At which biaxial strain in the (0001) plane does the band gap of CaSnPbCl6 (P312) reach 3.050 eV, within 0.010 eV? I answer this question with optB88-vdW calculations in VASP. All structures come from an earlier relaxation with PBEsol. I can only run the calculation at the following settings: -2.4, -1.2, 0, +1.2 and +2.4 %.

At 0 % the calculation gives 2.897 eV. Since the result lies below the target and one run says nothing about the direction, I add a run at −1.2 %, which gives 2.979 eV. A linear estimate based on the last two runs gives about −2.2 %. Since −2.4 % is the nearest setting available, I run it and find 3.051 eV. With this I have reached 3.050 eV within the tolerance, after three runs in all.